Which of 9 sheets that contain tin has a band gap of 0.849 eV, within 0.040 eV? To find out, I calculated the band gap of the candidates one at a time with AM05 in SIESTA.

The table below lists the mean nearest-neighbour distance of each candidate, as known from earlier calculations.

```
candidate   mean nearest-neighbour distance (Å)
Zr2HfSnTe8                               2.8892
HfMoSnS6                                 2.4574
SnPbSeS                                  2.7063
TaSnSe4                                  2.6191
Sn2SeS                                   2.6605
ZrSnSe4                                  2.7080
ZrSnO4                                   2.1117
CdSnSeS                                  2.5883
HfSnTe2Se2                               2.7396
```

In earlier results for sheets that contain tin, the mean nearest-neighbour distances and band gaps mostly move in opposite directions, a larger mean nearest-neighbour distance going with a smaller band gap. I used this when choosing among the candidates. The first candidate was TaSnSe4, for which the band gap came out as 0.000 eV. That is too low, so I took a crystal with a smaller mean nearest-neighbour distance next: HfMoSnS6, with a mean nearest-neighbour distance of 2.4574 Å. It gave 0.267 eV. As the value was too low, I moved to ZrSnO4, whose mean nearest-neighbour distance of 2.1117 Å is smaller. It gave 2.459 eV. I regret that the search ended without finding a crystal that meets the requirement. By the rule that guided it and by the results obtained, the mean nearest-neighbour distance of the wanted crystal should fall between 2.1117 Å and 2.4574 Å. No untried candidate lies in that interval. Of all the crystals computed, HfMoSnS6 came closest, with 0.267 eV.